**Finding the biaxial strain in the (0001) plane that gives MgZnO2 (P3m1) a target mean nearest-neighbour distance**

At which biaxial strain in the (0001) plane does the mean nearest-neighbour distance of MgZnO2 (P3m1) reach 1.992 Å, within 0.001 Å? We answer this with PET-OMat-S+D3(BJ) calculations in UPET. We can only run the calculation at the following settings: 0, +0.5, +1 and +1.5 %.

We start at 0 % and obtain 1.981 Å. The value so far is too low. Since stretching a crystal usually moves its atoms apart, the next run uses +0.5 %, which gives 1.985 Å.

From the last two runs, a straight line suggests +1.37 %. We take the nearest available setting, +1.5 %, and obtain 1.992 Å. This matches the target of 1.992 Å within the tolerance, so the search stops after three runs.

All the runs above appear in the table below, in the order in which they were performed.

| strain (%) | mean nearest-neighbour distance (Å) |
|---|---|
| 0 | 1.981 |
| 0.5 | 1.985 |
| 1.5 | 1.992 |